Calculations with HSE06 in VASP 6.6.1 are used to find which of 13 crystals of two elements reaches a transverse speed of sound of 4.1 km/s, within 0.1 km/s. We go through the candidates one by one. Earlier calculations provide a useful starting point. The table lists the volume per atom of every candidate.

| candidate | volume per atom (Å³) |
|---|---|
| AlN (wurtzite) | 10.366 |
| ZnO (wurtzite) | 12.035 |
| Ta2O5 (C2/m) | 18.045 |
| SrO (P6_3/mmc) | 20.348 |
| CdSe (wurtzite) | 29.035 |
| Au2Se (Pn-3m) | 28.712 |
| SiGe (P6_3mc) | 21.299 |
| Ag2Se (Pn-3m) | 30.848 |
| GaN (wurtzite) | 11.375 |
| Nb2O5 (C2/m) | 13.850 |
| TiO2 (Fd-3m) | 23.982 |
| MgTe (wurtzite) | 33.684 |
| SnO2 (I-42d) | 23.276 |

In earlier results for crystals of two elements, crystals with a larger volume per atom mostly show a lower transverse speed of sound. The choice of candidate follows this trend.

1. Our first calculation is for AlN. The transverse speed of sound is 6.3 km/s.
2. That is too high, so next we pick a crystal with a larger volume per atom: SiGe, at 21.299 Å³. It gives 4.1 km/s.

This crystal meets the target of 4.1 km/s. The search took two runs.